Question: which of 12 sheets that contain germanium has an energy above the bulk of 0.19 J/m², within 0.02 J/m²? The energy above the bulk is calculated for one candidate at a time, with MACE-MPA-0+D3(BJ) in MACE 0.3.16.

Each candidate already has a calculated mean nearest-neighbour distance. These are:

```
candidate,form,mean nearest-neighbour distance (Å)
Hg2GeO4,2 layers,1.86
CrGeTe3,2 layers,2.60
GeSnS4,3 layers,2.27
SiGeP2,3 layers,2.30
SiGe5P6,2 layers,2.33
InGeTe3,single layer,2.64
Y2GeI2,single layer,2.99
NaGeI3,single layer,2.80
CdGeI4,single layer,3.00
GePbAs2,single layer,2.58
Ge2CO2,single layer,1.86
GeSnSb4Te8,2 layers,2.97
```

Earlier results for sheets that contain germanium show that those with a larger mean nearest-neighbour distance mostly have a lower energy above the bulk. This guides the choice.

First candidate: GePbAs2, with an energy above the bulk of 0.65 J/m². Since the value is too high, a crystal with a larger mean nearest-neighbour distance is chosen next. This is Y2GeI2, with 2.99 Å, and it gives 0.32 J/m². The result is above target. Next comes CdGeI4, whose mean nearest-neighbour distance is larger at 3.00 Å, and it gives 0.20 J/m². Match found. The search ends with this crystal.